### Locating the biaxial strain in the (001) plane at which Ba2LaCu3O7 (Pmmm) reaches a set volume per atom

The aim is to find the biaxial strain in the (001) plane at which Ba2LaCu3O7 (Pmmm) has a volume per atom of 13.779 Å³, to within 0.050 Å³. Calculations use r2SCAN in VASP 6.6.1. Only the settings -3, -1.5, 0, +1.5 and +3 % can be computed, and the search is restricted to them.

The first run, at +3 %, gives 14.294 Å³. Setting +1.5 % is tried next and gives 14.029 Å³. The choice follows from the last result being too high, since stretching a crystal usually gives it more volume. A linear estimate from the last two runs puts the target near +0.1 %. We run at 0 %, the closest available setting, and obtain 13.780 Å³. That meets the target of 13.779 Å³ within the tolerance. The search ends after three runs.